### Searching crystals of space group P4/mmm that contain nitrogen for a wanted shear modulus

Here the search runs over crystals, not settings: 12 crystals of space group P4/mmm that contain nitrogen, each calculated in turn with SevenNet-l3i5 in SevenNet 0.13.0, until one has a shear modulus of 87.0 GPa within 4.0 GPa. Earlier calculations give the formation energy of each candidate:

| candidate | formation energy (eV/atom) |
|---|---|
| HfWCN | -0.5603 |
| ScInN2 | -0.7895 |
| ScAlN2 | -1.4277 |
| MnNi3N | -0.0526 |
| TiVCN | -1.0315 |
| Mn2GaNiN | -0.2933 |
| TaNbN2 | -0.8872 |
| HfNbCN | -1.1638 |
| HfTiCN | -1.3261 |
| ScGaN2 | -0.9619 |
| TaPbNO2 | -1.5515 |
| Cr6PdRuN2 | -0.2819 |

We can use a trend from earlier results: in crystals of space group P4/mmm that contain nitrogen, a higher formation energy usually comes with a lower shear modulus. The calculation for ScGaN2, the first candidate, gives 119.5 GPa. This lies above the target. A crystal with a higher formation energy comes next, namely HfWCN (-0.5603 eV/atom), and the result is 88.7 GPa. So this is the crystal we wanted, found after two runs.